I want to find, among 12 crystals of space group I4/mmm, one with a mean nearest-neighbour distance of 2.4778 Å within 0.0400 Å. Each candidate is calculated separately with PBE in the unnamed code. Below is the mean atomic mass of every candidate, known before the search.

| candidate | mean atomic mass (u) |
|---|---|
| Be12Ni | 12.8 |
| LuNi2B2C | 54.3 |
| Ba4Zr2SnPbO12 | 62.5 |
| YIn2BN4 | 48.2 |
| Rb2HfI2Cl4 | 82.8 |
| FeNi2 | 57.7 |
| CaPd2P2 | 63.0 |
| ZnPb2F6 | 66.0 |
| Hf2Cu | 140.2 |
| Na4LiH5 | 10.4 |
| Y2Al5In | 53.4 |
| CsAuBr3 | 113.9 |

In earlier results for crystals of space group I4/mmm, the mean nearest-neighbour distance is mostly larger when the mean atomic mass is higher. This tells me which candidate to try.

I start with LuNi2B2C, whose mean nearest-neighbour distance comes out as 1.8485 Å. Since that falls short, I pick CsAuBr3, with the higher mean atomic mass of 113.9 u. Its result is 2.7881 Å. A linear estimate from the last two results gives a mean atomic mass of about 94.2 u. The closest remaining candidate is Rb2HfI2Cl4 (82.8 u), which yields 2.8663 Å. Contrary to the rule of thumb, Rb2HfI2Cl4 brings me further from the target. I note that the mean atomic mass is not all that counts and carry on. To bring the value down I need a lower mean atomic mass, so I calculate FeNi2 (57.7 u) and find 2.5035 Å. This crystal is the answer, and I need no further candidates.